Ionisation energy across films with (010) faces: finding a crystal with a set value

The task is to find, among 11 films with (010) faces, a crystal whose ionisation energy is 4.91 eV within 0.09 eV. Each candidate is computed in turn with SCAN in VASP. The crystal structures used here had previously been relaxed with r2SCAN. Earlier calculations give the following values of band gap for the candidates.

| candidate | crystal structure | film | band gap (eV) |
|---|---|---|---|
| Ag2SO4(010) | Fddd | 14.2 Å | 1.6 |
| LiGaO2(010) | Pna2_1 | 9.6 Å | 3.3 |
| Si3Ge(010) | Pmc2_1 | 20.1 Å, H-capped | 0.8 |
| Ga2InAs3(010) | Imm2 | 18.7 Å | 0.8 |
| MgCd2S3(010) | Imm2 | 18.4 Å | 2.3 |
| InAgS2(010) | Pna2_1 | 4.1 Å | 2.3 |
| B3SbAs2(010) | Imm2 | 20.9 Å | 0.2 |
| Sr3As4(010) | Fdd2 | 13.3 Å | 0.8 |
| ZrHfTi2O8(010) | Imm2 | 10.1 Å | 2.1 |
| CaH2(010) | Pnma | 3.5 Å | 4.1 |
| Al3InN4(010) | Cm | 8.0 Å | 1.9 |

Among films with (010) faces, earlier results show that the ionisation energy is mostly higher where the band gap is larger. This rule guides the search.

Starting with ZrHfTi2O8(010), the calculation gives an ionisation energy of 7.44 eV. Too high, then. Next is B3SbAs2(010), whose band gap of 0.2 eV is smaller, and it yields 4.86 eV. With this crystal the search ends after two runs.